Calculations with PBEsol in GPAW 26.7.0, one candidate at a time, should find which of 10 crystals that contain hafnium has a minimum direct gap of 3.0 eV within 0.1 eV.

The following table collects the mean nearest-neighbour distance of the candidates, as earlier calculations give it.

| candidate | mean nearest-neighbour distance (Å) |
|---|---|
| SrHfS3 (P4mm) | 2.56 |
| HfGeSn2N4 (Cm) | 1.98 |
| Ba2SrHf3O9 (Cmmm) | 2.24 |
| Y2HfSiO7 (Cm) | 1.86 |
| Hf2SiSnO8 (P-1) | 1.91 |
| HfCd2GeO6 (R3) | 1.98 |
| KBaHfNbO6 (F-43m) | 2.18 |
| NaScHfTiO6 (F-43m) | 2.09 |
| ZrHfSi2O8 (I-4m2) | 1.72 |
| MgHfS3 (P4mm) | 2.43 |

The choice follows a trend from earlier results for crystals that contain hafnium: those with a larger mean nearest-neighbour distance mostly have a smaller minimum direct gap.

For ZrHfSi2O8, the first candidate, the calculated minimum direct gap is 5.1 eV.

This is too high, so the next candidate has a larger mean nearest-neighbour distance: NaScHfTiO6, with 2.09 Å. It gives 1.1 eV.

From a straight line through the last two results, the target corresponds to a mean nearest-neighbour distance of about 1.91 Å. Of the crystals left, Hf2SiSnO8 (1.91 Å) fits best and returns 3.0 eV.

This value meets the target of 3.0 eV, so the search has found its crystal.